The question is at which biaxial strain in the (10-10) plane the band gap of Y2GaInO6 (P-6m2) comes to 2.316 eV, within 0.008 eV. It was answered by calculations with PBEsol using VASP. The settings available for the runs are limited to -1, -0.5, 0, +0.5 and +1 %.

The search was begun at +0.5 %, where 2.238 eV was obtained. As the value was too low and the direction of change was not yet known, a second run was made at 0 %. It gave 2.278 eV.

By a linear estimate, the target is reached at about -0.47 %. The run at the nearest setting, -0.5 %, yielded 2.318 eV. With this, the target was reached to within the tolerance after three runs in total.

A complete list of the runs, arranged in order of execution, is given in the following table.

```
strain (%)  band gap (eV)
0.5                 2.238
0                   2.278
-0.5                2.318
```